We want the lattice parameter c of NiRu3 (Pmmm) to be 5.1960 Å, give or take 0.0020 Å. The setting we change is the pressure. Each run is a rev-vdW-DF2 calculation in CP2K. The calculations can be done at 0, 2.5, 5 and 7.5 GPa. No other settings are available.

First run: at 0 GPa, we get 5.2359 Å.

The last value was too high. Since pressure usually shortens the lattice parameters, the right move is toward 5 GPa. The result there is 5.2087 Å.

The linear estimate from the last two runs is about 7.3 GPa. The nearest setting is 7.5 GPa. There we get 5.1959 Å.

The run at 7.5 GPa gives 5.1959 Å, which meets the target. The search took three runs.

All the runs above are gathered in the next table. The order is the order in which they were run.

```json
[
  {"pressure (GPa)": 0, "c (Å)": 5.2359},
  {"pressure (GPa)": 5, "c (Å)": 5.2087},
  {"pressure (GPa)": 7.5, "c (Å)": 5.1959}
]
```